Task: find the strain along the line at right angles to a shortest lattice vector under uniaxial stress at which the mean nearest-neighbour distance of WMoSeS3 (single layer) reaches 2.4419 Å, within 0.0006 Å. Calculations with GFN1-xTB in tblite answer this. Runs are possible only at -1.6, -0.8, 0, +0.8 and +1.6 %.

A first calculation at 0 % returns 2.4397 Å. The value so far is too low. Since stretching a crystal usually moves its atoms apart, the next setting is +0.8 %. It gives 2.4423 Å. That is within the tolerance of the target, so the search ends.